I search for the biaxial strain in the (11-20) plane at which the density of Al2Ga3InN6 (P3m1) comes to 5.449 g/cm³, accepting a deviation of 0.010 g/cm³. Each run is a PET-MAD-S 1.6 calculation in UPET. I can only carry out calculations at -1, 0, +1 and +2 % and at no other setting.

Starting at -1 %, I get 5.524 g/cm³. +1 % is the next setting I try, because the value is too high and stretching a crystal usually lowers its density. It yields 5.379 g/cm³. The straight line through the last two runs crosses the target at about 0.0 %. I therefore calculate at 0 %, the nearest setting, which yields 5.452 g/cm³. The result lies within the tolerance, and I end the search.